## Worked exercise: searching films that contain gallium for a given electron affinity

Problem: which of 10 films that contain gallium has an electron affinity of 3.32 eV, within 0.04 eV? We calculate the electron affinity one candidate at a time, with PBE0@PBE in GPAW. The geometries used here come from an earlier relaxation with PBEsol.

For each candidate, the band gap is known from earlier work. We list them here.

| candidate | crystal structure | film | band gap (eV) |
|---|---|---|---|
| GaAl3N4(100) | Pmn2_1 | 4.7 Å | 3.80 |
| Ga5InAs6(010) | Cm | 18.2 Å | 1.97 |
| AlGaSbP(11-20) | R3m | 4.1 Å | 3.01 |
| Al2GaP3(11-20) | P3m1 | 3.9 Å | 3.53 |
| Al2GaBSb2As2(010) | Cm | 10.0 Å | 1.91 |
| Ga2SbP(10-10) | – | 8 Å, P at the surface | 1.90 |
| GaAs(10-10) | wurtzite | 10.4 Å | 2.27 |
| GaPN2O(010) | Cm | 8.8 Å | 5.09 |
| AlGa2Sb3(010) | Imm2 | 19.5 Å | 1.72 |
| AlGa2AsP2(010) | Cm | 5.9 Å | 1.70 |

Earlier results for films that contain gallium show a trend. Those with a larger band gap mostly have a smaller electron affinity. We use this to guide the choice.

We start with AlGa2Sb3(010). The calculation gives 3.51 eV.

We are above the target. We therefore move to a larger band gap. The candidate GaAs(10-10) has 2.27 eV and gives 3.33 eV.

This is within the tolerance. So this crystal is the one we were looking for.